## Minimum direct gap of Al2InN3 (Cmc2_1) as a function of biaxial strain in the (001) plane

The question is which biaxial strain in the (001) plane gives Al2InN3 (Cmc2_1) a minimum direct gap of 1.95 eV, allowing 0.02 eV. It is settled by PBE calculations in CP2K 2026.2. Runs exist for -2, -1, 0, +1 and +2 % only.

The search begins at +1 %, with a result of 2.09 eV. This is too high. A single run does not show which way to go, so a second run is made at +2 %. It gives 1.96 eV. Here the result is close enough to 1.95 eV to fall within the tolerance, which ends the search.